Matching a wanted effective electron mass within crystals that contain indium

Which of 12 crystals that contain indium has an effective electron mass of 0.054 mₑ, within 0.010 mₑ? The effective electron mass is calculated with SCAN in VASP 6.6.1, one candidate at a time. The geometries come from an earlier relaxation with PBEsol. The table below gives the band gap of every candidate. These values come from earlier calculations.

| candidate | structure | band gap (eV) |
|---|---|---|
| Sc3GaIn3N7 | R3m | 1.0 |
| Al2GaIn2Sb5 | Cm | 0.5 |
| GaInAsP | Cm | 0.4 |
| GaInBi2O6 | P-6m2 | 1.5 |
| ScInN2 | P4/mmm | 1.0 |
| Ga2InN3 | P3m1 | 0.7 |
| ScAlInN3 | Cm | 2.4 |
| Al2Ga2InSb5 | Imm2 | 0.4 |
| Sc5InN6 | C2/m | 1.1 |
| ScIn3O6 | R32 | 2.7 |
| Al3InN4 | Pm | 2.6 |
| LuGa2InO6 | R3 | 3.1 |

In earlier results for crystals that contain indium, the band gap and the effective electron mass mostly rise together. A larger band gap thus points to a larger effective electron mass. This guides the choice.

The first candidate is Sc3GaIn3N7. Its effective electron mass comes out at 0.370 mₑ.

The value exceeds the target. A smaller band gap is called for. GaInAsP has 0.4 eV and gives 0.049 mₑ.

The crystal matches the target within the tolerance. The search ends.